Setting the share of S replaced by Te for a given mean nearest-neighbour distance of Sn2SeS3 (single layer)

It is to be determined at which share of S replaced by Te a mean nearest-neighbour distance of 2.6180 Å ± 0.0100 Å is obtained for Sn2SeS3 (single layer). PET-OMAD-S calculations are run in UPET 0.3.1 for this. Runs can be performed at the following settings only: 0, 16.7, 50, 83.3 and 100 %.

At 83.3 %, a value of 2.7795 Å is found in the first run.

The value is too high. Since the direction is not yet known, 50 % is tried next, and 2.6932 Å is obtained.

The last two runs are joined by a straight line, which meets the target at about 21 %. The nearest setting, 16.7 %, gives 2.6202 Å.

The target of 2.6180 Å is reached within the tolerance. No further settings were tried.